## CuScO2 (P-6m2): reaching a target mean nearest-neighbour distance by varying the pressure

This entry searches for the pressure at which CuScO2 (P-6m2) has a mean nearest-neighbour distance of 2.064 Å, within 0.002 Å. All runs use PBEsol in VASP 6.6.1. Runs are available only at 0, 2.5, 5 and 7.5 GPa.

The first run is at 0 GPa. It gives 2.092 Å. Current value: too high. It is known that pressure usually brings the atoms closer together. That points to 5 GPa, which gives 2.064 Å. This is within the tolerance. The search ends.